## A target mean nearest-neighbour distance among crystals of space group P-42m

We look among 11 crystals of space group P-42m for one whose mean nearest-neighbour distance is 2.460 Å, to within 0.030 Å. Each candidate is calculated separately with r2SCAN in the unnamed code. The table lists the known mean atomic mass of each candidate.

```
candidate   mean atomic mass (u)
HfNb3O8                       49
Ga4SbAs2P                     73
ScAl2InN4                     34
ZnAl2Te4                      90
Ga2HgS4                       67
Al2CdTe4                      97
In2HgS4                       80
Al2HgS4                       55
Li6WGeS8                      35
CaAl2Te4                      86
Ga5InAs2N8                    45
```

For crystals of space group P-42m, earlier results point one way: a higher mean atomic mass mostly comes with a larger mean nearest-neighbour distance. The choice of candidate follows this.

The first run, for Al2HgS4, gives 2.312 Å. Below target. Next is Ga2HgS4, with a higher mean atomic mass of 67 u. Result: 2.333 Å. Too low, so we go to a higher mean atomic mass: In2HgS4 (80 u), which gives 2.496 Å. The last two results, on a straight line, point to a mean atomic mass of about 77 u. Ga4SbAs2P is closest with 73 u and gives 2.447 Å. This is the crystal that was sought, with a value matching 2.460 Å.